The question here is which of 10 films that contain platinum has a density of states near the Fermi level of 0.667 states/eV per atom, within 0.040 states/eV per atom. The density of states near the Fermi level was calculated with PBE in Quantum ESPRESSO, for one candidate at a time.

Earlier calculations give the mean nearest-neighbour distance of every candidate. These values are collected in the table below.

| candidate | crystal structure | film | mean nearest-neighbour distance (Å) |
|---|---|---|---|
| PdPtSi(110) | half-Heusler | 4.1 Å | 2.424 |
| CoNi3Pt2(100) | – | 13 Å, Pt at the surface | 2.536 |
| Pt2Si3(0001) | P6_3/mmc | 12.1 Å | 2.450 |
| PtMo(100) | Pmma | 9.0 Å | 2.673 |
| NiCu3Pt(001) | – | 13 Å, Pt at the surface | 2.509 |
| PtRu3(10-10) | – | 9 Å, Pt at the surface | 2.642 |
| TiPtSiGe(100) | Pmn2_1 | 5.4 Å | 2.521 |
| PtSi(010) | Pnma | 3.6 Å | 2.441 |
| NiPt3(111) | Cu3Au type | 6.7 Å | 2.698 |
| PtRu2(010) | Immm | 5.7 Å | 2.643 |

Earlier results for films that contain platinum show that those with a larger mean nearest-neighbour distance mostly have a higher density of states near the Fermi level. We use this to guide the choice of candidates. For the first candidate, PdPtSi(110), the calculation yields a density of states near the Fermi level of 0.427 states/eV per atom. This is too low, so the next candidate should have a larger mean nearest-neighbour distance. We chose Pt2Si3(0001), with a mean nearest-neighbour distance of 2.450 Å, which gives 0.306 states/eV per atom. The rule of thumb fails for Pt2Si3(0001), whose result lies further from the target. The mean nearest-neighbour distance alone does not determine the outcome, so we proceed with further candidates. Since the result is too low, we moved to a larger mean nearest-neighbour distance and calculated TiPtSiGe(100) (2.521 Å), obtaining 0.671 states/eV per atom. This crystal is the one we were looking for, and the search ends here.